The aim is to find the biaxial strain in the (0001) plane at which Cd5Sn (R32) has a density of 8.56 g/cm³, to within 0.02 g/cm³. Runs are made with PBEsol in Quantum ESPRESSO. Possible runs are restricted to the settings -1, 0, +1 and +2 %.

The first run, at 0 %, gives 8.60 g/cm³. So far the result is too high. From physics we know that stretching a crystal usually lowers its density. Following that, the next run is at +1 %, which gives 8.51 g/cm³. Settings 0 % and +1 % are neighbours, and their results bracket 8.56 g/cm³. Neither is close enough. The nearest result comes from 0 % (8.60 g/cm³). Linear interpolation puts the target near +0.4 %.